The study seeks the strain along [11-20] under uniaxial stress at which GaIn5N6 (P3m1) has a band gap of 0.799 eV, within 0.005 eV. We run HSE06 in VASP to find it. The structures come from a prior relaxation with r2SCAN. Runs are available at -3, -2, -1 and 0 % and at no other setting.

We start at 0 % and obtain 0.861 eV. The opening run at the edge of the range returns a value above the target. That leaves settings on one side only, and -1 % comes next, with a result of 0.832 eV. A straight line through the two latest points meets the target near -2.1 %. At -2 %, the closest available setting, we obtain 0.799 eV. The result lies within the tolerance, which ends the search after three runs.